## Finding the pressure at which CoCuAgSn (F-43m) reaches a target Fermi velocity

To locate the pressure at which CoCuAgSn (F-43m) attains a Fermi velocity of 4.71 ×10⁵ m/s within 0.01 ×10⁵ m/s, we performed PBEsol calculations in VASP 6.6.1 at several settings. Runs are available at 0, 2.5, 5, 7.5 and 10 GPa and at no other setting.

The first run, at 7.5 GPa, gives 4.78 ×10⁵ m/s. The first value is above the target, and to learn which direction to take, we perform a second run at 5 GPa, where the result is 4.70 ×10⁵ m/s. The target of 4.71 ×10⁵ m/s is thus met within the tolerance, which concludes the search.